# Finding the strain along [0001] under uniaxial stress that gives HfWN2 (P-6m2) a chosen volume per atom

We want the strain along [0001] under uniaxial stress that brings the volume per atom of HfWN2 (P-6m2) to 10.871 Å³, to within 0.010 Å³. Calculations with PBEsol in GPAW are used to find it. The available settings are -1.2, 0, +1.2 and +2.4 %. Calculations at any other setting cannot be requested.

Our first setting is 0 %. The result is 10.803 Å³. So far the result is too low, and stretching a crystal usually gives it more volume. The search therefore moves to +1.2 %, on the side that corrects this, and obtains 10.878 Å³. With that, the target is reached within the tolerance and the workflow stops.